The task is to find the biaxial strain in the (0001) plane for which the minimum direct gap of Sb2Te2S (R3m) equals 0.49 eV, allowing 0.01 eV. Runs are done with LDA (VWN) in FLEUR. Before these runs the structures were relaxed with a different method, PBE+D3(BJ). The available settings are -0.5, 0, +0.5 and +1 %. No runs are possible between or beyond them.

The first calculation, at 0 %, comes out at 0.45 eV.

That is below the target. With only one point the direction is unclear, so a second run at −0.5 %, giving 0.49 eV.

That meets the target of 0.49 eV within tolerance. No further runs needed.